**Screening crystals of the CsCl type for a chosen lattice parameter a**

Aim of this series: pick out, from 11 crystals of the CsCl type, a crystal with a lattice parameter a of 2.60 Å within 0.04 Å, calculating one candidate at a time with rSCAN in GPAW.

The table gives the known mean atomic mass of every candidate.

\begin{tabular}{lr}
\hline
candidate & mean atomic mass (u) \\
\hline
VMo & 73.4 \\
NbMo & 94.4 \\
TiOs & 119.0 \\
YZn & 77.1 \\
PbBi & 208.1 \\
MnSi & 41.5 \\
AuPt & 196.0 \\
NiO & 37.3 \\
TiRu & 74.5 \\
NiPt & 126.9 \\
LaAg & 123.4 \\
\hline
\end{tabular}

The next candidate was chosen using earlier results for crystals of the CsCl type, in which a higher mean atomic mass mostly came with a larger lattice parameter a.

First candidate: PbBi. Its lattice parameter a came out as 3.98 Å.

Too high, so a crystal with a lower mean atomic mass was taken next: NiO (mean atomic mass 37.3 u). It gave 2.59 Å.

The value fell within the tolerance, so the search ended with this crystal.